### Finding a wanted shear modulus among crystals that contain molybdenum

Which of 12 crystals that contain molybdenum has a shear modulus of 34.45 GPa, within 0.80 GPa? The shear modulus is calculated one candidate at a time with r2SCAN+rVV10 in the unnamed code. The following table gives the formation energy of every candidate. The values come from earlier calculations.

```
candidate          formation energy (eV/atom)
WMoSe2S2 (P-6m2)                      -0.8610
MoTe2 (CdI2 type)                     -0.1161
WMo2O9 (Cmmm)                         -2.0711
W3MoS8 (P-6m2)                        -1.0129
ZrMoS4 (P-6m2)                        -1.2654
CrMoS4 (P-6m2)                        -0.8957
W3MoSe8 (P-6m2)                       -0.6498
MoTe2 (P6_3/mmc)                      -0.3061
WMoS4 (P-6m2)                         -1.0317
MoSe3 (Cmcm)                          -0.0844
MoSeS (R3m)                           -0.9056
Mo3Te5Se (R3)                         -0.2796
```

Earlier results for crystals that contain molybdenum show that those with a higher formation energy mostly have a lower shear modulus. This guides the choice.

1. The search begins with WMoSe2S2. The calculated shear modulus is 38.86 GPa.
2. The result exceeds the target. We move to W3MoSe8, with a higher formation energy of -0.6498 eV/atom, and get 37.11 GPa.
3. From a straight line through the last two points, the target lies near a formation energy of -0.3288 eV/atom. We take MoTe2 (P6_3/mmc), at -0.3061 eV/atom, and get 29.60 GPa.

The search stopped after three runs. According to the results and the search rule, the wanted formation energy lies between -0.6498 eV/atom and -0.3061 eV/atom. No untried candidate has a formation energy in this range. The closest result was 37.11 GPa, for W3MoSe8.